Finding the strain along [110] under uniaxial stress that gives GaP (zinc blende) the right volume per atom

This search looks for the strain along [110] under uniaxial stress that brings the volume per atom of GaP (zinc blende) to 20.300 Å³, to within 0.020 Å³, using PBEsol in Quantum ESPRESSO. Runs are available at -2, -1, 0, +1 and +2 % and at no other settings.

The search begins at 0 %, where the result is 20.076 Å³. It is known that stretching a crystal usually gives it more volume. Since the value found so far is too low, the search shifts accordingly to +1 %, where the result is 20.182 Å³. Fitting a straight line to the last two points puts the target near +2.1 %. At +2 %, the nearest setting available, the result is 20.287 Å³. This result is close enough to the target of 20.300 Å³, and the search stops.

For reference, all of these runs are collected here in the sequence in which they were made.

| strain (%) | volume per atom (Å³) |
|---|---|
| 0 | 20.076 |
| 1 | 20.182 |
| 2 | 20.287 |